**Crystals that contain germanium: search for a given shear modulus**

To find which of 10 crystals that contain germanium reaches a shear modulus of 50 GPa within 2 GPa, we ran PET-OMAD-S calculations in UPET 0.3.1, one candidate at a time.

The table below lists the formation energy of each candidate, taken from earlier calculations.

| candidate | structure | formation energy (eV/atom) |
|---|---|---|
| YNbBe2Ge2 | P-3m1 | −0.54 |
| ZrHfSiGe | Pm | −0.89 |
| Si9Ge | I-4m2 | 0.00 |
| CaRh2Ge2 | I4/mmm | −0.84 |
| Ru2MoSi4Ge2 | Cm | −0.37 |
| BaGe2Sn | Cmcm | −0.42 |
| TiPd2PtSi3Ge | Pm | −0.55 |
| Ge5Sn7 | P3m1 | 0.06 |
| SiGe3 | P-4m2 | 0.01 |
| Si8Ge3Sn | C2 | 0.05 |

We used a trend from earlier results for crystals that contain germanium: those with a higher formation energy mostly have a lower shear modulus.

The search began with Ge5Sn7. Its shear modulus was 20 GPa. Since the result was too low, we chose Ru2MoSi4Ge2, with a lower formation energy (−0.37 eV/atom). Its result was 74 GPa. The value was above the target. We moved to a higher formation energy and took SiGe3 (0.01 eV/atom), which gave 43 GPa. The last two results, on a straight line, pointed to a formation energy of about −0.08 eV/atom. Among those left, Si9Ge (0.00 eV/atom) was nearest. Its result was 49 GPa. It was within the tolerance, so this crystal was the one sought and the search stopped.